## Tuning of the band gap of PbTiO3 (I4/m) by biaxial strain in the (110) plane

The biaxial strain in the (110) plane at which the band gap of PbTiO3 (I4/m) reaches 4.47 eV within 0.01 eV is sought. It is determined by PBE0 calculations with the unnamed code. The crystal structures were relaxed with PBE before these calculations. Runs are restricted to -2.25, -1.5, -0.75 and 0 %, and no other settings can be used.

At 0 %, a value of 4.41 eV is obtained. The opening run at the outermost setting gave too low a value. The search was accordingly continued on the only side left, with -0.75 %, for which 4.44 eV was obtained.

The linear estimate based on the last two runs is -1.50 %. Taking the nearest available setting, -1.5 %, yields 4.47 eV. This result lies within the tolerance of the target value, so no further runs were made.